Finding the biaxial strain in the (001) plane that gives Ba2TiSnO6 (P4/mmm) a chosen volume per atom

Runs in UPET 0.3.1 with PET-OMat-S are used to find the biaxial strain in the (001) plane at which the volume per atom of Ba2TiSnO6 (P4/mmm) comes to 13.77 Å³, to within 0.02 Å³. The available settings are -2.25, -1.5, -0.75 and 0 %, and no others.

At 0 %, the first calculation gives 13.91 Å³. So far the result is too high. It is known that stretching a crystal usually gives it more volume. The search therefore moves to -1.5 %, which gives 13.65 Å³. A straight line through the two latest points meets the target at roughly -0.81 %. Next is -0.75 %, the nearest available, giving 13.78 Å³. The result is within the tolerance. The search is complete after three runs.